A worked example: screening crystals of four elements by density

Here we search among 11 crystals of four elements for a density of 4.993 g/cm³. A result within 0.050 g/cm³ counts as a match. We calculate the candidates one after another with rigid-ion Morse in LAMMPS.

The table below lists the mean atomic mass of each candidate, which is already known:

```
candidate	structure	mean atomic mass (u)
Ca2SiGeO6	Fm-3m	27.7
BaCaTiO4	I4mm	41.3
Sr2ZrGeO6	Fm-3m	43.5
SrSc2ZrO6	P4/mmm	36.5
Li2CoGeO4	P2/m	26.2
Zn4SiGe3O12	R3	35.0
ZrTiCo2O6	R3	35.3
Sr2ZrSnO6	Fm-3m	48.1
BaSc2ZrO6	I-42m	41.4
TiGe4SnO12	C2	36.1
Mg3ZnSi2O8	P-3m1	23.0
```

Earlier results for crystals of four elements show that those with a higher mean atomic mass mostly have a higher density as well. We can use this to guide our choice among the candidates.

We start with Sr2ZrSnO6, whose density comes out as 5.742 g/cm³. The result is above the target. Moving to a lower mean atomic mass leads to BaCaTiO4, whose mean atomic mass is 41.3 u. The calculation gives 4.917 g/cm³. A linear estimate from the last two results suggests a mean atomic mass of about 41.9 u. Among the crystals still left, BaSc2ZrO6 is nearest, at 41.4 u. Its result is 5.293 g/cm³. Here the search stops without a result. If we follow the rule that guided it and look at the values gathered so far, the mean atomic mass we are after should be between 41.3 u and 41.4 u. No untried candidate sits inside those bounds. Of all the crystals we computed in three runs, BaCaTiO4 came closest, with a value of 4.917 g/cm³.